# Picking a crystal by ionisation energy among films that contain hafnium

Using GPAW 26.7.0 with PBE0@PBE, candidates from 11 films that contain hafnium are calculated one by one until the ionisation energy matches 5.325 eV within 0.100 eV. The crystal structures were relaxed beforehand with PBE, a different method from the one used for these values. From earlier calculations, the band gap is already known for each candidate:

| candidate | crystal structure | film | band gap (eV) |
|---|---|---|---|
| HfSiO4(110) | F-43m | 5.8 Å | 3.44 |
| HfGeO4(001) | I4_1/a | 7.9 Å | 6.07 |
| Li2HfN2(10-11) | P-3m1 | 7.5 Å | 2.77 |
| ZrHfO4(010) | P2_1/m | 7.2 Å | 6.19 |
| HfSnS4(110) | I4_1/a | 6.6 Å | 1.48 |
| MgHf2O5(001) | Cmcm | 15.7 Å | 5.93 |
| Sr2HfO4(010) | Pbam | 10.3 Å | 5.05 |
| HfO2(010) | P2_1/c | 10.4 Å | 4.05 |
| HfSnO4(010) | P2_1/m | 7.0 Å | 5.21 |
| HfAlN2F(11-20) | P-6m2 | 11.6 Å | 2.45 |
| HfGeTe4(110) | Cmc2_1 | 7.7 Å | 1.63 |

Earlier results for films that contain hafnium show that those with a larger band gap mostly have a higher ionisation energy, and this guides the choice.

The first candidate is Sr2HfO4(010), with an ionisation energy of 6.000 eV. With the value above the target, HfO2(010) is chosen for its smaller band gap of 4.05 eV. It yields 5.278 eV. Here the search ends, since this is the crystal we wanted.